For SiO2 (C222_1), the biaxial strain in the (001) plane is varied until the strain normal to the plane reaches 0.41 % within 0.08 %. All runs use Tersoff in LAMMPS. The workflow accepts -1, -0.5, +0.5 and +1 % as settings and no others.

The search starts at +1 %, where the result is -0.71 %.

The result is too low, and because a crystal that is stretched in a plane usually gets thinner across it, the search moves to -0.5 %. This run gives 0.41 %.

The run at -0.5 %, with 0.41 %, meets the target of 0.41 %. In total the search needed two runs.